In this example we wanted to know at which strain along [0001] under uniaxial stress the density of Gd2C (R-3m) reached 7.75 g/cm³, within 0.01 g/cm³. We answered this with MACE-MPA-0 calculations in MACE 0.3.16. We could only run calculations at -3, -2, -1 and 0 %, so we limited the search to these settings.

We started at -3 % and got 7.81 g/cm³. At this point the value was too high. We knew that stretching a crystal usually lowers its density, so we chose -1 % as the next setting, on the side that this pointed to. It gave 7.69 g/cm³.

Using a linear estimate from the last two runs, we expected the target at about -2.0 %. The run at -2 %, the nearest available setting, gave 7.75 g/cm³. Since this was close enough to the target of 7.75 g/cm³, no further runs were needed.